The question for AlCuTe2 (I-42d) is this: at which biaxial strain in the (001) plane does its volume per atom come to 27.447 Å³, within 0.030 Å³? Calculations with PET-OMat-S in UPET will tell us. We should keep in mind that runs are possible only at -2.4, -1.6, -0.8 and 0 %.

At 0 %, the first calculation gives a value of 27.978 Å³. We know that stretching a crystal usually gives it more volume. With the current value too high, this points us toward −1.6 %, and the run there gives 27.624 Å³. If we draw a straight line through the last two results, it meets the target at roughly −2.40 %. We therefore run at −2.4 %, the closest setting available, and obtain 27.429 Å³. The result therefore lies close enough to the target of 27.447 Å³, and we stop after three runs.